### Finding the biaxial strain in the (100) plane that gives PdSn (Pnma) the wanted density

The question for PdSn (Pnma) is which biaxial strain in the (100) plane puts its density at 9.51 g/cm³, allowing 0.01 g/cm³ either way. We find out with r2SCAN calculations in VASP. Only the settings -2, -1, 0, +1 and +2 % were available for the calculations.

The first run, at 0 %, gives 9.58 g/cm³.

The value so far is too high. Since stretching a crystal usually lowers its density, the next setting should lie on the side that corrects this, so we try +2 %, which gives 9.44 g/cm³.

From the last two runs, a linear estimate gives about +1.0 %. We take the nearest available setting, +1 %, and obtain 9.51 g/cm³.

Since the result now agrees with the target within the tolerance, no further runs are needed.